### On the biaxial strain in the (010) plane at which Ti4CN3 (C2/m) attains a set volume per atom

The search concerns Ti4CN3 (C2/m): which biaxial strain in the (010) plane gives a volume per atom of 10.011 Å³, within 0.030 Å³? It is carried out with PBE in Quantum ESPRESSO 7.5. Runs are restricted to the settings -2, -1, 0, +1 and +2 %.

At 0 %, the first result is 9.720 Å³. So far the result is too low. It is known that stretching a crystal usually gives it more volume. The next setting was therefore +2 %, which gave 10.005 Å³. The target of 10.011 Å³ is met within the tolerance. The search is complete after two runs.